For AlCoRu (Cmcm), the thickness of a film with (001) faces is varied until the density of states near the Fermi level reaches 1.286 states/eV per atom within 0.010 states/eV per atom, with each run calculated by PBEsol in VASP 6.6.1. At settings other than 4.2, 6.4, 8.5 and 10.6 Å, no runs could be done.

A first run at 4.2 Å results in 1.371 states/eV per atom. With the first run at the limit of the range and its value too high, only the settings on the far side were left to try. 8.5 Å came next and gave 1.155 states/eV per atom.

The target lies between the results at 4.2 Å and 8.5 Å, so the next run is at 6.4 Å, between them. It gives 1.283 states/eV per atom. The result lies close enough to 1.286 states/eV per atom to count as a match, and the search stopped here.

The table below lists all runs described above, in the order in which they were made.

```
thickness (Å)  DOS within 0.2 eV of the Fermi level (states/eV per atom)
4.2                                                                1.371
8.5                                                                1.155
6.4                                                                1.283
```